# Workflow record: lattice parameter c of WMoO6 (I4/mmm) controlled by pressure

For WMoO6 (I4/mmm), the pressure was sought at which the lattice parameter c equalled 15.1601 Å to within 0.0080 Å. The runs used PBEsol in VASP. The workflow allowed runs at 0, 2.5, 5 and 7.5 GPa and at no other settings.

The search began at 5 GPa, which gave 15.1082 Å. At this point the result was too low. It is known that pressure usually shortens the lattice parameters. The search therefore moved to 0 GPa, which gave 15.2248 Å. Following a straight line through the last two points, the target was expected at about 2.8 GPa. The next run, at 2.5 GPa, gave 15.1641 Å. With the result within the tolerance around the target of 15.1601 Å, the search was complete after three runs.